The uniaxial stress of ZnAuP3 (C2/m) should reach 1.57 GPa, within 0.20 GPa. The strain along [100] under uniaxial stress needed for this is found by SevenNet-0 calculations in SevenNet. Results can be obtained for -3, -1.5, +1.5 and +3 %, but not for intermediate or other settings.

At −1.5 %, the first run yields −0.99 GPa. The current value is too low, and more stretching needs more tensile stress. The search therefore moves to +3 %, which yields 1.71 GPa.

With the target of 1.57 GPa met within tolerance, no further run is needed. The search took two runs. Exactly 1.57 GPa corresponds, by interpolation, to about +2.77 %.